# Which pressure gives CdSnO2 (P4/nmm) the wanted lattice parameter c

The question was at which pressure the lattice parameter c of CdSnO2 (P4/nmm) reached 9.215 Å, within 0.020 Å. We answered it with r2SCAN calculations in VASP 6.6.1. The available settings were 0, 1.5, 3, 4.5 and 6 GPa. No others could be used.

We started at 0 GPa. The result was 9.404 Å. So far the result was too high. It is known that pressure usually shortens the lattice parameters. That pointed to 3 GPa as the next setting. The run gave 9.173 Å. The runs at 0 GPa and 3 GPa bracketed the target. The next run was at 1.5 GPa, in between. It gave 9.268 Å. No setting met the tolerance. The target of 9.215 Å lay between the results of two neighbouring settings, 1.5 GPa and 3 GPa. Of the two, 3 GPa came closer, with 9.173 Å. Joining the two results by a straight line gave about 2.3 GPa for the target.

All runs described above are collected here, in the order in which they were done.

```
pressure (GPa)  c (Å)
0               9.404
3               9.173
1.5             9.268
```